At which share of Ga replaced by In does the volume per atom of AlGa3O6 (R3) reach 10.673 Å³, within 0.100 Å³? PBEsol calculations in VASP 6.6.1 answer this. Calculations are limited to the settings 0, 33.3, 66.7 and 100 %.

A first calculation at 100 % yields 11.568 Å³. The first run used an end setting of the range and its result was too high, so only settings on one side remain. The next is 33.3 %, which gives 10.155 Å³. The linear estimate from the last two runs is about 58 %, so the next run is at 66.7 %, the closest available setting: 10.647 Å³. The result is close enough to 10.673 Å³, and the search ends here.